## Finding the biaxial strain in the (001) plane that gives Ga2InB2P5 (I-4m2) a target strain normal to the plane

Target: a strain normal to the plane of 0.560 % for Ga2InB2P5 (I-4m2), within 0.080 %. I vary the biaxial strain in the (001) plane and calculate with PBEsol, using Quantum ESPRESSO 7.5. My choice is limited to -1, -0.5, +0.5 and +1 %.

At +1 % the result is -0.749 %. So far the result is too low. I know that a crystal that is stretched in a plane usually gets thinner across it. That points to -0.5 %, and there I got 0.343 %.

A linear estimate gives about -0.80 %. I take -1 %, the nearest setting, and get 0.720 %. The search ends without a match. -1 % and -0.5 % are neighbouring settings whose results bracket 0.560 %, yet both miss the tolerance. I keep -1 % as the closest, at 0.720 %. Interpolating linearly, 0.560 % would be reached at about -0.79 %.